Calculations with r2SCAN+rVV10 in VASP, performed for one candidate at a time, were used to find which of 9 crystals that contain zirconium has a minimum direct gap of 4.212 eV, within 0.100 eV.

For each candidate, the table below lists the volume per atom from earlier calculations.

```
candidate	structure	volume per atom (Å³)
SrZrO3	P4mm	14.2
ZrO2	rutile	12.8
ZrO2	Pnma	21.2
ZrHf2Se6	P-31m	25.4
SrCaZr2O6	P4/mmm	14.0
ZrGeTe4	Cmc2_1	30.0
MgZrN2	R-3m	11.4
Mg2ZrSiO6	R3	9.8
ZrHf3O8	P-4m2	10.9
```

In earlier results for crystals that contain zirconium, those with a larger volume per atom were mostly found to have a smaller minimum direct gap, and the candidates were selected accordingly.

1. With Mg2ZrSiO6 as the first candidate, the minimum direct gap is 5.311 eV.
2. Being too high, the value calls for a larger volume per atom. For SrZrO3, with 14.2 Å³, the result is 4.220 eV.

This crystal is therefore the one sought, and the search ended after two runs.